Volume per atom of Zr4Hf3C2N5 (I4mm) as a function of biaxial strain in the (001) plane

Using PBEsol in VASP, runs at several settings of the biaxial strain in the (001) plane are made until the volume per atom of Zr4Hf3C2N5 (I4mm) lies within 0.02 Å³ of 12.18 Å³. The available settings are limited to -0.8, 0, +0.8 and +1.6 %.

The first run, at -0.8 %, gives 11.72 Å³. It is known that stretching a crystal usually gives it more volume. With the value so far too low, the search moves to 0 %, which yields 11.87 Å³. The last two runs, joined by a straight line, point to about +1.65 %. At +1.6 %, the nearest available setting, the result is 12.17 Å³. The target value 12.18 Å³ is reached within the tolerance, which ends the search.